The task was to find which of 12 crystals with the fluorite structure has a transverse speed of sound of 1.919 km/s, within 0.100 km/s. The transverse speed of sound was calculated for one candidate at a time with r2SCAN in VASP 6.6.1. From earlier calculations, the volume per atom was available for every candidate:

\begin{tabular}{lr}
\hline
candidate & volume per atom (Å³) \\
\hline
CaF2 & 13.500 \\
LuH2 & 10.349 \\
LaH2 & 15.118 \\
PbF2 & 17.285 \\
PtSn2 & 22.636 \\
MnAl2 & 17.596 \\
NiCu2 & 13.203 \\
ScH2 & 9.051 \\
BaCl2 & 33.407 \\
HfO2 & 10.617 \\
SrBr2 & 33.890 \\
ZrO2 & 10.989 \\
\hline
\end{tabular}

Among crystals with the fluorite structure, earlier data showed volume per atom and transverse speed of sound mostly moving in opposite directions: a larger volume per atom usually meant a lower transverse speed of sound. Candidates were picked accordingly.

The initial candidate, ScH2, yielded a transverse speed of sound of 5.134 km/s. The value was above the target. BaCl2 followed, with a larger volume per atom of 33.407 Å³, and yielded 1.927 km/s. This crystal fulfilled the target, 1.919 km/s, and the search ended after two runs.